Looking for a target Debye temperature among crystals with the cubic perovskite structure

Which of these 9 crystals with the cubic perovskite structure reaches a Debye temperature of 160 K (within 20 K)? We check one candidate after another with optB88-vdW calculations in SIESTA.

For each candidate, the volume per atom is already known from earlier calculations:

| candidate | volume per atom (Å³) |
|---|---|
| KHgCl3 | 30.21 |
| CaTaO3 | 12.90 |
| GaBiO3 | 11.99 |
| BaTaO3 | 13.94 |
| SrTaO3 | 13.29 |
| KPbCl3 | 36.48 |
| LaGaO3 | 12.06 |
| KTaO3 | 12.94 |
| RbHgBr3 | 34.82 |

Among crystals with the cubic perovskite structure, a larger volume per atom has mostly gone together with a lower Debye temperature in earlier results, which helps guide the choice here.

First up is CaTaO3, with a Debye temperature of 449 K. The result is above the target, so we move to a larger volume per atom and try KHgCl3, at 30.21 Å³. It gives 186 K. A linear estimate based on the last two results lands at a volume per atom of about 31.92 Å³. The nearest remaining candidate, RbHgBr3 (34.82 Å³), gives 150 K. With 150 K, RbHgBr3 is within range of 160 K. The search needed three runs.